We're looking among 10 crystals of space group Immm for one with a band gap of 2.225 eV, give or take 0.090 eV. Each candidate is calculated with PBEsol in GPAW 26.7.0, one after the other. Just so it's clear, the relaxation of the structures was done earlier, with PBE. The table gives the mean atomic mass for each candidate, which we have already.

```
candidate,mean atomic mass (u)
ZrSiGe2S8,43.4
HfSi3O8,32.6
HfSi2SnO8,40.1
TaNb2C3,67.1
TiGe3O8,32.8
HfTa2C3,96.1
ZrWGe2,105.1
Hf2TiO6,55.6
Lu2Sc3N5,55.5
Sc2InN3,41.1
```

We can lean on what is known for crystals of space group Immm. There, those with a higher mean atomic mass have mostly shown a smaller band gap, and this guides the choice.

Let's begin with Sc2InN3. Its band gap is 1.093 eV. The result is below the target, so we pick a crystal with a lower mean atomic mass, namely HfSi3O8 at 32.6 u, and get 3.483 eV. If we draw a straight line through the last two points, the target sits at a mean atomic mass near 37.1 u. The closest remaining candidate is HfSi2SnO8, at 40.1 u, which gives 2.252 eV. This is close enough to the target of 2.225 eV, so the search can stop with this crystal.